Tuning the mean nearest-neighbour distance of BaSrCa2Ti4O12 (I4/mmm) by biaxial strain in the (001) plane

The question is at which biaxial strain in the (001) plane the mean nearest-neighbour distance of BaSrCa2Ti4O12 (I4/mmm) comes to 2.125 Å to within 0.001 Å. It is answered by calculations with PBE in the unnamed code. Only the settings 0, +1, +2 and +3 % are available for the calculations.

First setting: 0 %. Result: 2.108 Å.

At this stage the result is too low, and stretching a crystal usually moves its atoms apart. Setting +2 % is therefore run next. It gives 2.120 Å.

On a linear estimate the target lies at about +2.8 %. Of the settings available, +3 % is nearest. It gives 2.125 Å.

This meets the target of 2.125 Å within the tolerance, and the search stops here.